Which of 10 crystals that contain nickel has an elastic constant C12 of 132 GPa, within 5 GPa? The elastic constant C12 is calculated with LDA in GPAW 26.7.0, one candidate at a time.

Previous calculations provide the formation energy for each candidate, shown in the table.

```
candidate	formation energy (eV/atom)
Ni3Ru (Cu3Au type)	0.147
TiNiSi (half-Heusler)	-0.852
Ga2NiRu (P4/mmm)	-0.400
MgNi2Sn (Heusler)	-0.325
Y2Ni2SiTe (R3m)	-0.890
NiW3 (Cu3Au type)	0.149
Cd3Ni (Cu3Au type)	0.049
HfNiSi (half-Heusler)	-0.881
Al2NiCu (Heusler)	-0.475
Al2NiCu (P4/mmm)	-0.474
```

The formation energy serves as a guide here, since earlier results for crystals that contain nickel show that a higher formation energy mostly comes with a higher elastic constant C12.

We start with Ni3Ru and obtain 234 GPa.

The value exceeds the target, so the next candidate has a lower formation energy. Al2NiCu (Heusler), at -0.475 eV/atom, gives 147 GPa.

Since that is too high, TiNiSi, with a lower formation energy of -0.852 eV/atom, is next. Result: 120 GPa.

After three runs, the search ends without a match. The results so far and the search rule place the wanted formation energy between -0.852 eV/atom and -0.475 eV/atom, but none of the untried candidates falls in that range. The closest result was that of TiNiSi, at 120 GPa.